I tried to determine the biaxial strain in the (010) plane at which Ge3PbSe4 (Cm) reaches a minimum direct gap of 0.60 eV, allowing a deviation of 0.01 eV. All runs were done with HSE06 in VASP 6.6.1. For the geometry of each crystal I used structures relaxed earlier with PBEsol. My calculations are limited to the settings -2, -1, 0, +1 and +2 %.

At 0 %, where I began, the value came out as 0.56 eV.

Since the result was too low and a single run did not show the direction, I ran a second calculation at +1 %, which gave 0.60 eV.

That is close enough to the target of 0.60 eV, and the search ended after two runs.